## FeN (zinc blende): the thickness of a film with (110) faces for a given surface energy

At which thickness of a film with (110) faces does the surface energy of FeN (zinc blende) reach 1.452 J/m², within 0.004 J/m²? Calculations with PBE in VASP answer this. Results can be obtained at 6, 7.5, 9 and 10.5 Å only.

The search begins at 7.5 Å, which gives 1.404 J/m².

The value is below the target. With one point the direction is unknown. A second run at 10.5 Å gives 1.454 J/m². This is within the tolerance. The search ends.